Searching crystals of four elements for a chosen effective hole mass

Let's find which of 9 crystals of four elements reaches an effective hole mass of 1.399 mₑ, within 0.060 mₑ. The effective hole mass of each candidate comes from r2SCAN in VASP, one at a time. So before starting, here is the minimum direct gap of each candidate, as found in earlier calculations.

| candidate | structure | minimum direct gap (eV) |
|---|---|---|
| MgZnTeSe | P3m1 | 1.00 |
| Hf2SiSnO8 | Cmm2 | 3.66 |
| Sr3HfTiO7 | I4mm | 2.58 |
| Al3Ga2InP6 | P31m | 2.08 |
| Y6ScGaN8 | R-3m | 1.26 |
| Mg3Hg3Te5Se | P3m1 | 0.62 |
| Zr2HfTiO8 | I-42m | 4.00 |
| AlGaAg2Te4 | Pc | 1.02 |
| ZrSnPb2O6 | I4/m | 2.89 |

The choice is guided by earlier results for crystals of four elements, in which a larger minimum direct gap mostly came with a larger effective hole mass.

First we calculate Zr2HfTiO8. The result is 1.667 mₑ. We're over the target, so the next candidate should have a smaller minimum direct gap. Hf2SiSnO8 has 3.66 eV, and it comes out at 1.950 mₑ. Against what the rule of thumb suggests, Hf2SiSnO8 takes us further from the target, which shows the minimum direct gap isn't the whole story. Since that's too high, we look for a smaller minimum direct gap. For Sr3HfTiO7 the minimum direct gap is 2.58 eV, and the result is 1.431 mₑ. This result falls within the tolerance, which makes this crystal the one being looked for.